To see at which pressure P4S5 (P2_1/m) attains a lattice parameter c of 6.49 Å, within 0.01 Å, we run a sequence of calculations with r2SCAN+D3(BJ) in VASP. The calculations are limited to a fixed set of settings, namely 0, 1, 2 and 3 GPa, and no values in between are available.

Starting at 0 GPa, we find 6.60 Å.

The value so far is too high. Since pressure usually shortens the lattice parameters, the next setting should lie on the side this indicates, and so we take 1 GPa, which gives 6.49 Å. The result is close enough to the target of 6.49 Å, and no further runs are needed.